# Crystals of space group P4/mmm: a search on density

There are 11 crystals of space group P4/mmm to choose from. We want one whose density is 9.649 g/cm³, to within 0.200 g/cm³. The density is calculated for each candidate in turn, with LAMMPS 22 Jul 2025 at the EAM level. Each candidate comes with a known mean atomic mass, shown here.

```
candidate   mean atomic mass (u)
ZrCu2Pd                    81.18
Fe4Co3Ni                   57.36
Ta5CoMo4                  134.75
TaMo                      138.45
Ti2NiW                     84.57
CuAg                       85.71
ZrAg5                     105.10
Ta4WMo5                   138.74
Fe7Ni                      56.20
Fe2Co2NiPd                 65.78
Co2NiCu                    60.03
```

Earlier results for crystals of space group P4/mmm show a trend. Those with a higher mean atomic mass mostly have a higher density. We use this to guide the choice. First up is Ta4WMo5, with a density of 13.933 g/cm³. Too high. We move to a lower mean atomic mass and try ZrCu2Pd (81.18 u). The result is 9.040 g/cm³. A straight line through the last two points hits the target near a mean atomic mass of 88.34 u. The best remaining match is CuAg, at 85.71 u. Its result is 9.726 g/cm³. The result is close enough to the target. So this crystal is the one we wanted.